### Thickness of a film with (001) faces required for a target surface energy in NiSi (P2_13)

This entry documents a search for the thickness of a film with (001) faces at which NiSi (P2_13) attains a surface energy of 1.224 J/m² (tolerance 0.007 J/m²), using PBEsol in CP2K. The search is restricted to the computed settings, namely 4.5, 6.7, 8.9 and 11.2 Å.

At 8.9 Å, the initial calculation yields 1.113 J/m².

Being too low, the result calls for a second run. With no direction known from one run, 4.5 Å is chosen, giving 1.223 J/m². The result is close enough to 1.224 J/m², so no further runs are needed. The search took two runs.